**Finding the number of layers at which SnO (P4/nmm) reaches a target minimum direct gap**

The question is at which number of layers the minimum direct gap of SnO (P4/nmm) reaches 2.201 eV, within 0.070 eV. This can be answered with calculations using PBE+D3(BJ) in GPAW. Runs can be set up at 1, 2, 3 and 4 layers, but not at any setting other than these.

A first run at 4 layers comes out at 1.791 eV.

At an end of the range, the first value was too low. There is nothing further out to try, so the search steps inward to 2 layers, where the value is 2.182 eV. That is within tolerance of the target, so the search stops here.